For Si (diamond), which biaxial strain in the (110) plane gives a band gap of 0.27 eV? A result within 0.01 eV counts. We find out with PBEsol in Quantum ESPRESSO 7.5. Only a fixed set of settings can be run: 0, +1.2, +2.4 and +3.6 %.

The first run, at +3.6 %, gives 0.19 eV.

Since the first setting was at the end of the list and gave a value that is too low, the remaining settings all lie on one side. We take +2.4 %. The result is 0.28 eV. Good, that is within the tolerance. No more runs are needed.